For Si5Ge (I-4m2), the question was which pressure would bring the maximum zone-centre phonon frequency without LO shift to 507.59 cm⁻¹, within 1.00 cm⁻¹. Runs with PBEsol in GPAW were made to settle it. The available settings were 0, 1, 2 and 4 GPa, and no calculations were made between or beyond them.

We began at 0 GPa and obtained 495.61 cm⁻¹. With the first run at the end of the available range and its result too low, every remaining candidate lay on one side. We took 2 GPa next and obtained 507.18 cm⁻¹. This fell within the tolerance, so the search was complete after two runs.